This section describes a search over 8 crystals that contain vanadium. The target is a maximum zone-centre phonon frequency without LO shift of 606.18 cm⁻¹, with a tolerance of 20.00 cm⁻¹, and each maximum zone-centre phonon frequency without LO shift is computed with SevenNet-l3i5 in SevenNet, one candidate at a time. We start from results that are already available. Earlier calculations give the following values of volume per atom for the candidates.

```
candidate,structure,volume per atom (Å³)
V2Mn2SiGe,P4mm,12.969
V6NiSi,Pm-3,12.789
TaNbVC3,P3m1,10.676
VCoSi4,R-3m,13.812
Ca2VO4,I4/mmm,12.507
V6FePd,Pm-3,13.237
Ta2VCN2,P3m1,10.383
VWO5,Cc,11.745
```

In crystals that contain vanadium, as earlier results show, the maximum zone-centre phonon frequency without LO shift mostly decreases as the volume per atom becomes larger. This served as our guide in the search.

First we calculate V6FePd and obtain 251.30 cm⁻¹. The last result falls short, so we go to VWO5, where the volume per atom is smaller (11.745 Å³). The calculation gives 948.24 cm⁻¹. A straight-line estimate through the latest two results gives a volume per atom of about 12.477 Å³. Of the candidates not yet calculated, Ca2VO4 lies nearest, at 12.507 Å³, and yields 597.63 cm⁻¹. This crystal is the one the search was after. Finding it took three runs in total.